I want to find, among 11 films that contain lutetium, one with a band gap of 3.120 eV, within 0.200 eV. I compute the candidates one after another with PBE in VASP.

Earlier calculations give the following mean nearest-neighbour distance for the candidates.

| candidate | crystal structure | film | mean nearest-neighbour distance (Å) |
|---|---|---|---|
| LuYO3(11-20) | P-3m1 | 7.2 Å | 2.1401 |
| La2LuYO6(010) | Cm | 3.8 Å | 2.1744 |
| LuSc(0001) | – | 11 Å, Sc at the surface | 3.2381 |
| LuYAs2(001) | – | 12 Å, Lu at the surface | 2.8459 |
| LaLuO3(001) | Pnma | 8.7 Å | 2.2057 |
| LuInO3(100) | C2/m | 17.5 Å | 2.1489 |
| CsLuS2(11-20) | R-3m | 4.0 Å | 2.8291 |
| Lu2Si2O7(110) | C2/m | 16.0 Å | 1.7438 |
| LuAu(110) | CsCl type | 5.0 Å | 2.9028 |
| LuTaO4(010) | Pc | 10.2 Å | 1.9542 |
| NaLuO2(001) | I4_1/amd | 7.5 Å | 2.1994 |

In earlier results for films that contain lutetium, the ones with a larger mean nearest-neighbour distance have mostly shown a smaller band gap. This guides which candidate I try next.

Run 1: LuSc(0001), with a band gap of 0.000 eV. The last value is too low. I continue with LaLuO3(001), whose mean nearest-neighbour distance of 2.2057 Å is smaller, and get 3.193 eV. The result is close enough to 3.120 eV, so this crystal is my answer.